The target is an in-plane stress of 1.859 GPa (within 0.400 GPa) for YS (rock salt). Calculations with r2SCAN in the unnamed plane-wave code locate the required biaxial strain in the (001) plane. The accessible settings are limited to -1.6, -0.8, +0.8 and +1.6 %.

Starting from -0.8 %, the result is -2.224 GPa.

Physical reasoning sets the next step: more stretching needs more tensile stress. As the value is too low, the search continues at +1.6 % and obtains 3.814 GPa.

From a straight line through the two latest results, the target lies near +0.82 %. We use +0.8 %, the closest setting, and obtain 2.017 GPa.

Agreement with the target of 1.859 GPa is within the tolerance, which concludes the search after three runs.

The complete sequence of calculations is summarized in the following table, in order of execution.

| strain (%) | in-plane stress (GPa) |
|---|---|
| -0.8 | -2.224 |
| 1.6 | 3.814 |
| 0.8 | 2.017 |